Uniaxial stress of TiMoSeS (P3m1) as a function of strain along [11-20] under uniaxial stress

The runs below seek the strain along [11-20] under uniaxial stress at which TiMoSeS (P3m1) has a uniaxial stress of -1.665 GPa, within 0.300 GPa. All of them were carried out with LDA in CP2K 2026.2. Runs can be carried out at -1.5, -0.75, +0.75 and +1.5 % and at no other settings.

Starting at -1.5 %, the value obtained is -3.066 GPa. The value so far was too low, and since more stretching needs more tensile stress, the search moved to -0.75 %, which gave -1.503 GPa. This meets the target of -1.665 GPa within the tolerance, and the search stopped after two runs in total.